The electron affinity of ZnInAsSe (R3m) as a function of thickness of a film with (11-20) faces

This section follows a search for the thickness of a film with (11-20) faces at which the electron affinity of ZnInAsSe (R3m) equals 4.034 eV within 0.040 eV, using r2SCAN in the unnamed plane-wave code. The calculations can only be run at the following settings: 4.2, 8.3, 12.5 and 16.7 Å.

The first run, at 16.7 Å, gives 4.151 eV. Since the first run, made at the end of the range, gave a value that was too high, every setting that could lower it lies on the same side. We take 12.5 Å next and find 4.052 eV. This result is close enough to the target of 4.034 eV, and the search stops after two runs.